## Tuning the strain normal to the plane of Cu2HgI4 (I-42m) by biaxial strain in the (100) plane

Question: at which biaxial strain in the (100) plane does the strain normal to the plane of Cu2HgI4 (I-42m) reach 1.3 %, within 0.2 %? Calculations with GFN1-xTB in tblite are used to answer it. Only the following settings can be checked: -2.4, -1.2, +1.2 and +2.4 %.

At +1.2 %, the starting point, the result is −1.2 %. So far the value is too low, and a crystal that is stretched in a plane usually gets thinner across it. On that basis −1.2 % is next. Outcome: 1.2 %. The result meets the target (1.3 %) within tolerance. Search complete.